# Electron affinity of KCl (CsCl type) as a function of thickness of a film with (110) faces

We determine, with PBEsol calculations in GPAW 26.7.0, the thickness of a film with (110) faces that brings the electron affinity of KCl (CsCl type) to 1.25 eV within 0.01 eV. The available settings are limited to 7.9, 10.6, 13.2 and 15.9 Å.

We start at 15.9 Å, which gives 1.16 eV.

The first run sat at the limit of the available settings and fell short of the target. The next run, with 10.6 Å, gives 1.21 eV.

The target is not yet reached in this direction. At 7.9 Å, further on, the value is 1.25 eV.

The result lies within the tolerance, so the search stops here.